The task: find the biaxial strain in the (001) plane at which KCl (rock salt) has a band gap of 5.47 eV, within 0.01 eV. We use PBE+D3(BJ) in SIESTA for each run. The calculations can be done at -3.6, -2.4, -1.2 and 0 %. No other settings are available.

At 0 %, the first run gives 5.32 eV.

Since the first setting was at the end of the list and gave a value that is too low, the remaining settings all lie on one side. We take -1.2 %. The result is 5.39 eV.

The linear estimate from the last two runs is about -2.6 %. The nearest setting is -2.4 %. There we get 5.47 eV.

That falls within the tolerance. We are done after three runs.